## Finding the right pressure for a chosen band gap in ScTaPb2O6 (P4/mmm)

The question here is which pressure brings the band gap of ScTaPb2O6 (P4/mmm) to 1.908 eV, within 0.010 eV. We answer it with PBEsol calculations in VASP 6.6.1. The choice is limited to the settings that can actually be calculated, namely 0, 4, 8 and 16 GPa.

At 0 GPa, the first calculation comes out at 1.965 eV. The opening run sat at one end of the range of settings, and its value was too high. With only one direction left to explore, we move to 8 GPa, which produces 1.852 eV. A straight line through the last two runs reaches the target at about 4.0 GPa. The nearest available setting is 4 GPa, which gives 1.909 eV. This meets the target of 1.908 eV within the tolerance, so no further runs are needed. In all, the search took three runs.